The aim is a minimum direct gap of 2.28 eV for Si5SnC6 (Cm), within 0.01 eV. The strain along [001] under uniaxial stress required is searched for with PBE in VASP 6.6.1. No settings other than -0.75, 0, +0.75 and +1.5 % were considered in the runs.

The first calculation, at 0 %, results in 2.32 eV. The value exceeds the target, but the direction of change cannot be told from a single run. A further run at +0.75 % gives 2.35 eV.

Linear estimation from the last two results gives about -1.00 %. At -0.75 %, the nearest setting available, 2.28 eV is obtained. This is within the tolerance, and the search is ended.